**Searching crystals of three elements for a chosen band gap**

The task: find, among 16 crystals of three elements, a crystal whose band gap is 1.33 eV, within 0.20 eV. Each candidate gets its own HSE06@PBE calculation in GPAW. The calculations start from crystal structures that PBEsol has already relaxed.

Below we list the mean atomic mass of the candidates, known beforehand.

| candidate | mean atomic mass (u) |
|---|---|
| K4Br3F (Pm-3m) | 51.89 |
| Li8S3O (Pm-3m) | 13.97 |
| GeSnO4 (P-42_1m) | 42.56 |
| MgSiN2 (P3m1) | 20.10 |
| Al6As5P (Cm) | 47.29 |
| CsRbCl2 (P-3m1) | 72.32 |
| Al2BSb3 (I-4m2) | 71.68 |
| TlAgI2 (I4/mcm) | 141.51 |
| MgZn2S3 (C222_1) | 41.87 |
| Al8SbAs7 (Pmm2) | 53.88 |
| GaAlN2 (R-3m) | 31.18 |
| Ba2PdH6 (Cmce) | 43.01 |
| BaBeTe2 (R-3m) | 100.39 |
| AlB2N3 (P3m1) | 15.10 |
| WSn2O5 (C2/m) | 62.66 |
| Zr3HfSe8 (Amm2) | 90.33 |

Earlier results for crystals of three elements show that those with a higher mean atomic mass mostly have a smaller band gap. We use this to guide the choice.

1. Our first choice, AlB2N3, yields 4.36 eV.
2. Since the value lies above the target, we move to a higher mean atomic mass and take CsRbCl2, at 72.32 u. It yields 6.30 eV.
3. Against the rule of thumb, CsRbCl2 leaves us further from the target, which shows the limits of the mean atomic mass as a guide. We need a lower value, so we choose BaBeTe2, with a higher mean atomic mass of 100.39 u. Its result is 1.22 eV.

The result lies within the tolerance of the target, which makes this the crystal we seek.